We look for the biaxial strain in the (110) plane that gives GaNi (CsCl type) a density of 9.29 g/cm³, to within 0.01 g/cm³, using PBEsol in VASP. The only settings we can calculate are -3, -2, -1 and 0 %.

First run at 0 %: 8.99 g/cm³. The value so far is too low. Since stretching a crystal usually lowers its density, the next run moves to -2 %, which gives 9.19 g/cm³. A straight line through the last two runs reaches the target at about -3.0 %. The nearest available setting is -3 %, and it gives 9.29 g/cm³. The result falls within the tolerance, and the search ends.